Among 15 crystals that contain oxygen, a crystal with a minimum direct gap of 2.75 eV ± 0.10 eV is sought. Candidates are calculated one after another using the unnamed plane-wave code at the r2SCAN level.

Values of formation energy from earlier calculations are given for all candidates in the following table.

| candidate | structure | formation energy (eV/atom) |
|---|---|---|
| LiTiSnBiO6 | R3 | -2.1601 |
| LuSiO | R-3m | -2.3352 |
| Zr3SnO8 | Immm | -3.2123 |
| ZnPbO2 | P2_1/m | -1.2879 |
| Sr2TaGaO6 | I4/m | -3.0522 |
| CaAlNO | Pmc2_1 | -2.2203 |
| Zn2SiO4 | Pbam | -2.0870 |
| Nb6PbO16 | Amm2 | -2.7623 |
| ScAlGaBiO6 | R3 | -2.5404 |
| BaHf2PbO6 | Imm2 | -3.2037 |
| Ba2TiSnO6 | Fm-3m | -2.9408 |
| LuAgO2 | I4_1/amd | -2.3638 |
| Ba3ZrPb2O9 | P-3m1 | -2.4812 |
| KTaO2 | P6_3/mmc | -2.2934 |
| BaSrZrSnO6 | F-43m | -3.0361 |

In earlier results for crystals that contain oxygen, the formation energy and the minimum direct gap mostly move in opposite directions: a higher formation energy goes with a smaller minimum direct gap. This trend is used in selecting the next candidate.

Sr2TaGaO6 was calculated first and yielded 4.61 eV. As the last result is too high, CaAlNO, with a higher formation energy (-2.2203 eV/atom), was calculated next and gave 2.80 eV. This crystal reproduces 2.75 eV within the tolerance and is therefore the one that was looked for.